## Extinction coefficient at 193 nm across crystals that contain nitrogen: searching for a target value

To find which of 16 crystals that contain nitrogen has an extinction coefficient at 193 nm of 1.68 within 0.05, I calculated the extinction coefficient at 193 nm for one candidate at a time with PBEsol in VASP.

From earlier calculations we already know the band gap of each candidate:

| candidate | structure | band gap (eV) |
|---|---|---|
| Al6AsN5 | P31m | 2.7 |
| CuSeCN | P6_3mc | 1.8 |
| ZnCdC2N4 | P-3m1 | 2.1 |
| CsCd4AsN2 | P4/mmm | 0.0 |
| Zr2TiMoN2 | Amm2 | 0.0 |
| Si2PN3 | P2_1 | 1.8 |
| ScInC3N6 | Cm | 1.5 |
| CuTeCN | P6_3mc | 1.4 |
| Mg3BN3 | P4/mmm | 0.1 |
| AlGa4In3N8 | Pm | 0.8 |
| Sn2PN3 | P2_1 | 0.0 |
| Al6As5N | P31m | 0.7 |
| Zr2TiNbN2 | Amm2 | 0.0 |
| SiN2 | Pa-3 | 5.1 |
| CuAsN2 | C2 | 0.0 |
| Zr2TiTaN2 | Amm2 | 0.0 |

A rule of thumb from earlier work on crystals that contain nitrogen: where the band gap is larger, the extinction coefficient at 193 nm is mostly lower. This guides the choice here.

Starting with AlGa4In3N8, the result is 1.31. We are below the target, so I chose CsCd4AsN2, which has a smaller band gap (0.0 eV). The calculation gives 1.65. So this crystal is the one, found after two runs.